This report follows a search among 10 crystals that contain titanium. The target is a formation energy of -2.62 eV/atom within 0.09 eV/atom, and we calculate each candidate with r2SCAN in the unnamed code.

Earlier calculations give the mean nearest-neighbour distance for each candidate, as the table lists.

```
candidate,structure,mean nearest-neighbour distance (Å)
LaTiNO2,Pmma,2.082
KScTi2O6,P4/mmm,2.057
TiNbN2,P4/mmm,2.157
HfTiVN3,I4mm,2.068
Hf2TiVO8,Cm,1.888
HfTi2Mo3N6,P3m1,2.139
TiTa3,Cmmm,2.844
HfTiPb2O6,Fm-3m,2.149
ZrTi2N3,Immm,2.133
TiNb2AlC2,P6_3/mmc,2.282
```

The search relies on earlier results for crystals that contain titanium, in which a larger mean nearest-neighbour distance mostly comes with a higher formation energy.

We start with Hf2TiVO8, which gives -3.30 eV/atom. To bring the value up, we take KScTi2O6, a crystal with a larger mean nearest-neighbour distance of 2.057 Å. The result is -3.08 eV/atom. The last value lies below the target, so the next candidate needs a larger mean nearest-neighbour distance. We choose TiNbN2 (2.157 Å), which gives -1.53 eV/atom. A linear estimate from the last two results suggests a mean nearest-neighbour distance of roughly 2.087 Å. The closest remaining candidate is LaTiNO2, with 2.082 Å, whose calculation yielded -2.97 eV/atom. Too low. We therefore turn to HfTiPb2O6, whose mean nearest-neighbour distance is larger at 2.149 Å, and obtain -2.63 eV/atom. The search ends with HfTiPb2O6, which gives -2.63 eV/atom and meets the target.